At which strain along [111] under uniaxial stress does the volume per atom of HfSiO4 (F-43m) reach 22.952 Å³, within 0.010 Å³? PBEsol calculations in the unnamed code are used to find out. Runs are restricted to -3.6, -2.4, -1.2 and 0 %, with no intermediate settings possible.

We start at 0 % and obtain 23.026 Å³. Because stretching a crystal usually gives it more volume, a value that is too high points to -2.4 % as the next setting. That run gives 22.878 Å³. By a linear estimate, the target lies at about -1.2 %. The next run uses -1.2 %, the nearest available, and gives 22.957 Å³. This is within the tolerance, so the search ends after three runs.